The target is a density of 8.68 g/cm³, with a tolerance of 0.10 g/cm³, among 10 crystals of space group C2. Each candidate is calculated in turn with PBE in Quantum ESPRESSO 7.5. The mean atomic mass is already known for every candidate and is listed below.

```
candidate     mean atomic mass (u)
Zn2Ge2AsP3                    55.5
TiMoN                         52.6
Na4IrRuO6                     40.1
In3Cu7                        78.9
Li4IrRuO6                     34.8
K4IrRuO6                      45.5
Li2AlInW4O16                  47.8
TiSi3O8                       21.7
LiScBi2O7                     52.9
Li2HfMoO6                     38.4
```

Guided by earlier results for crystals of space group C2, the search assumes that a higher mean atomic mass mostly means a higher density.

Starting with TiMoN, the calculation gives 7.18 g/cm³.

Since the value is below the target, a candidate with a higher mean atomic mass is chosen: Zn2Ge2AsP3, at 55.5 u. Its result is 4.35 g/cm³.

Contrary to the rule of thumb, Zn2Ge2AsP3 took the value further from the target. Clearly mean atomic mass does not decide everything, and the search continues. With the result too low, In3Cu7 follows, having a higher mean atomic mass of 78.9 u. It gives 8.71 g/cm³.

Here the search is complete. This is the crystal that matches 8.68 g/cm³.